Looking through crystals of space group P3m1 for a given minimum direct gap

We look for a minimum direct gap of 1.9 eV, to within 0.1 eV, among 13 crystals of space group P3m1, calculating the candidates one by one with r2SCAN in the unnamed code.

The mean atomic mass of each candidate is already known and is listed below.

```
candidate      mean atomic mass (u)
ZnCd5S6                       68.32
AlIn3Sb4                     107.31
Sr4AlGa3Si4H4                 43.94
MgZrN2                        35.89
Mg3Te2Se                      67.85
Ga4AsP3                       55.84
Zn3CdTe3Se                    96.29
AlGaBN3                       24.92
Si3Ge5                        55.93
Ga3AlAs4                      66.98
AlIn4BN6                      48.43
Si4PbC5                       37.96
YAlGaN3                       37.94
```

To choose the next candidate, we rely on a trend seen in earlier results for crystals of space group P3m1: a higher mean atomic mass mostly comes with a smaller minimum direct gap. The first candidate is Si4PbC5, and its minimum direct gap comes out as 1.2 eV. To bring the result up, we choose AlGaBN3, whose mean atomic mass is lower at 24.92 u. The calculation gives 3.8 eV. The straight line through the last two results meets the target at a mean atomic mass of about 34.45 u, so MgZrN2, with 35.89 u, comes next. It gives 3.4 eV. The result is above the target, so we pick a crystal with a higher mean atomic mass. YAlGaN3, at 37.94 u, gives 1.9 eV. This crystal meets the target of 1.9 eV within the tolerance, which ends the search after four runs.